### Searching crystals that contain gadolinium for a given transverse speed of sound

Which of the 12 crystals that contain gadolinium has a transverse speed of sound of 1.4 km/s, give or take 0.1 km/s? I checked one candidate at a time with PET-OMat-S calculations in UPET. From calculations done before, the mean nearest-neighbour distance of each candidate is as follows:

| candidate | mean nearest-neighbour distance (Å) |
|---|---|
| GdHf2Ge2 (I4/mmm) | 2.7623 |
| GdMgCo4 (F-43m) | 2.6200 |
| GdCo2Ni3 (Cmmm) | 2.4882 |
| GdMgIr4 (F-43m) | 2.7965 |
| GdYSb2 (R-3m) | 3.1161 |
| GdCo3Ni2 (P6/mmm) | 2.5045 |
| GdLuTe2 (R-3m) | 3.0495 |
| Gd2AgGe2 (P4/mbm) | 2.7791 |
| GdFe2Ge2 (I4/mmm) | 2.5080 |
| GdTl3 (Cu3Au type) | 3.4054 |
| Li2GdIn (Heusler) | 2.9958 |
| GdYP2 (R-3m) | 2.8500 |

Among crystals that contain gadolinium, a larger mean nearest-neighbour distance has mostly gone with a lower transverse speed of sound in earlier results. That steered which candidate I picked next.

GdCo3Ni2 came first and gave 2.5 km/s. Since the result was too high, I moved to a crystal with a larger mean nearest-neighbour distance, GdYSb2 (3.1161 Å), and got 2.1 km/s. Too high, so I picked GdTl3, whose mean nearest-neighbour distance of 3.4054 Å is larger. Its result was 1.4 km/s. Since this is within the tolerance, this crystal is the answer, found after three runs.